# Search for a target minimum direct gap among crystals of four elements

Calculations with LDA in SIESTA are used to identify, among 15 crystals of four elements, a crystal with a minimum direct gap of 2.608 eV, within 0.100 eV. Candidates are taken one at a time.

Values of mean nearest-neighbour distance from earlier calculations are available for all candidates and are given below.

\begin{tabular}{lrr}
\hline
candidate & structure & mean nearest-neighbour distance (Å) \\
\hline
YScGaN3 & P3m1 & 2.22 \\
GaBAsP & R3m & 2.09 \\
Ga2BSbAs2 & P3m1 & 2.29 \\
Y2CuAgO4 & P-6m2 & 2.00 \\
LiCdPS4 & I-4 & 2.17 \\
Cd5TeSe2S2 & Imm2 & 2.57 \\
SrLi2Nb2O7 & I4/mmm & 2.02 \\
Sc2InBiO6 & Cm & 2.10 \\
Zn2AlAgTe4 & I-42m & 2.63 \\
SrCaPI & Pmm2 & 2.82 \\
CuBiSCl2 & Cmcm & 2.51 \\
Li2H2SO & Pm & 1.43 \\
YAl2GaN4 & Cm & 1.93 \\
AlGa2InO6 & R3 & 1.93 \\
KMgHBr2 & Pmmm & 2.50 \\
\hline
\end{tabular}

Among crystals of four elements, earlier calculations indicate that those with a larger mean nearest-neighbour distance generally have a smaller minimum direct gap, and the selection was made on this basis.

The first candidate is SrLi2Nb2O7, with a calculated minimum direct gap of 1.880 eV. This result is too low, so a crystal with a smaller mean nearest-neighbour distance is taken next: YAl2GaN4, with 1.93 Å. It gives 2.879 eV. Since the result is too high, Y2CuAgO4 is chosen next for its larger mean nearest-neighbour distance of 2.00 Å. Its calculated value is 2.551 eV. As the result lies within the tolerance, the search ended with this crystal.